# Finding a crystal with a given band gap among crystals that contain gallium

We searched 11 crystals that contain gallium for one with a band gap of 2.49 eV, within 0.08 eV. Each candidate was calculated in turn with r2SCAN+D3(BJ)-ATM in the unnamed plane-wave code. We took the structures from earlier relaxations with PBE+D3(BJ).

The mean atomic mass of each candidate is known and given in the table.

\begin{tabular}{lrr}
\hline
candidate & structure & mean atomic mass (u) \\
\hline
GaCuSeS & P3m1 & 61.08 \\
GaInSeS & P3m1 & 73.89 \\
Ga8Se5S3 & P3m1 & 65.55 \\
Li3AlGa2S6 & C2 & 31.63 \\
LiGaS2 & P-4m2 & 35.20 \\
GaAgSeS & P3m1 & 72.16 \\
GaInSe2 & Pm & 85.62 \\
Al2GaIn9Te3Se9 & P31m & 93.78 \\
Li3Al2GaS6 & C2 & 28.07 \\
GaTlSeS & P3m1 & 96.28 \\
GaSbTe3 & C2/m & 114.86 \\
\hline
\end{tabular}

For crystals that contain gallium, earlier results show that the band gap is mostly smaller where the mean atomic mass is higher. The search made use of this.

The first candidate is GaSbTe3. Its band gap is 0.00 eV. The value is too low. The next candidate, Li3AlGa2S6, has a lower mean atomic mass of 31.63 u and gives 2.09 eV. To raise the result, we chose Li3Al2GaS6, whose mean atomic mass is lower (28.07 u). This gives 2.46 eV. Its value matches 2.49 eV within the tolerance, so this crystal is the one we looked for.